## Dependence of the density of Sr2MgWO6 (I4/m) on biaxial strain in the (001) plane

Calculations with r2SCAN in the unnamed code are used to find the biaxial strain in the (001) plane at which Sr2MgWO6 (I4/m) attains a density of 6.359 g/cm³, to within 0.010 g/cm³. Runs can be carried out at -1, 0, +1 and +2 %, and at no other setting.

The opening run is made at 0 % and gives 6.438 g/cm³. It is known that stretching a crystal usually lowers its density. As the result so far is too high, the search moves to +2 %, where the value is 6.275 g/cm³.

The last two runs, joined by a straight line, point to roughly +1.0 %. At +1 %, the closest setting that can be used, the result is 6.358 g/cm³. This value lies within the tolerance of the target, so the search stops here.

The runs described above are listed below in the order in which they were performed.

```
strain (%)  density (g/cm³)
0                     6.438
2                     6.275
1                     6.358
```